Search for the pressure that gives ReWO6 (P4/mmm) a target density

The question is at which pressure the density of ReWO6 (P4/mmm) reaches 7.065 g/cm³, within 0.010 g/cm³. Calculations with PBE in VASP answer it. No runs can be made at settings other than 0, 3, 6 and 9 GPa.

The first run is made at 0 GPa. It gives 6.982 g/cm³. The last result was too low. It follows from physics that pressure raises the density. The search accordingly proceeds to 6 GPa. The run gives 7.150 g/cm³. The last two results define a straight line. It meets the target near 3.0 GPa. The next run is at 3 GPa, the nearest available setting, and gives 7.068 g/cm³. The condition is fulfilled. No further runs are needed.

All runs from this protocol are collected in the following table. They appear in the order of execution.

| pressure (GPa) | density (g/cm³) |
|---|---|
| 0 | 6.982 |
| 6 | 7.150 |
| 3 | 7.068 |